Take HfS2 (CdI2 type). We change its strain along [1-100] under uniaxial stress until the transverse strain is 0.157 %, within 0.030 %. The calculations are PBE+D3(BJ), done in the unnamed plane-wave code. Nothing between the listed points is computed. The available settings are -2, -1, +1 and +2 %.

Start with +1 %. The value comes out at -0.166 %. The value came out too low. What we know is that a crystal that is stretched in one direction usually shrinks across it. So -1 % is the sensible next step. It gives 0.168 %. That is close enough to the target. The search took two runs.